We look for the isotropic strain that gives CsPbCl3 (cubic perovskite) a shortest interatomic distance of 2.845 Å, to within 0.004 Å, using PBEsol in the unnamed code. The setup allows runs at -1.23, 0, +1.32 and +1.77 % and at no other settings.

First run at 0 %: 2.809 Å. The current value is too low. Because stretching the lattice lengthens the bonds, the search continues with +1.32 % and gets 2.846 Å. This meets the target of 2.845 Å, so no further runs are needed.